Exercise: at which biaxial strain in the (001) plane does the mean nearest-neighbour distance of NiPdSiGe (Pmc2_1) reach 2.3516 Å, within 0.0008 Å? We answer this with PET-MAD-S 1.6 calculations in UPET 0.3.1. Consider only -1, 0, +1 and +2 %, since runs at any other setting are not possible here.

A first calculation at +1 % gives 2.3624 Å.

With the value too high, the next setting is chosen on the side indicated by the fact that stretching a crystal usually moves its atoms apart. This is -1 %, and the result is 2.3512 Å.

Since this agrees with the target 2.3516 Å within the tolerance, the search stops here.

An interpolation between the calculated points places an exact 2.3516 Å at roughly -0.93 %.